The question is which of the 12 crystals of three elements reaches an effective hole mass of 0.69 mₑ within 0.02 mₑ. Each candidate gets its own calculation with LDA in SIESTA. The geometries come from an earlier relaxation with r2SCAN+D3(BJ). Earlier calculations give the band gap for each candidate. They are listed below.

| candidate | structure | band gap (eV) |
|---|---|---|
| GaB7N8 | Imm2 | 1.1 |
| ZrHf3Se8 | P-1 | 0.4 |
| Hg4Se3S | P-1 | 1.0 |
| CdSe4S | Pmn2_1 | 0.6 |
| ZrHf4Se10 | C2/m | 0.4 |
| Bi4Te3S3 | R3m | 0.4 |
| Ga2InSe3 | Cm | 0.5 |
| Hg4Se3S | Cm | 1.0 |
| Si3GeS8 | I-42m | 1.0 |
| Mo2TeSe3 | Imm2 | 0.7 |
| W4Se5S3 | P3m1 | 0.7 |
| GaInS2 | P3m1 | 0.9 |

In crystals of three elements, band gap and effective hole mass mostly rise together, according to earlier results. So a larger band gap points to a larger effective hole mass. This guides the choice. The first calculation, for GaInS2, gives 0.38 mₑ. Since this falls short of the target, the search moves to a larger band gap. GaB7N8 has 1.1 eV and gives 0.81 mₑ. That is too high. The next candidate has a smaller band gap. It is Hg4Se3S (P-1), at 1.0 eV, and it gives 0.69 mₑ. This crystal matches the target. The search ends after three runs.